# Tuning the mean nearest-neighbour distance of Ga2O3 (C2/m) by biaxial strain in the (010) plane

Target: a mean nearest-neighbour distance of 1.848 Å for Ga2O3 (C2/m), within 0.002 Å. Setting varied: biaxial strain in the (010) plane. Method: HSE06 in the unnamed plane-wave code. The data set covers -1.5, 0, +1.5 and +3 % and no other settings.

The first run, at 0 %, gives 1.863 Å. So far the result is too high. We know that stretching a crystal usually moves its atoms apart. This points to −1.5 %, which gives 1.849 Å. The result is within the tolerance, so no further run is needed.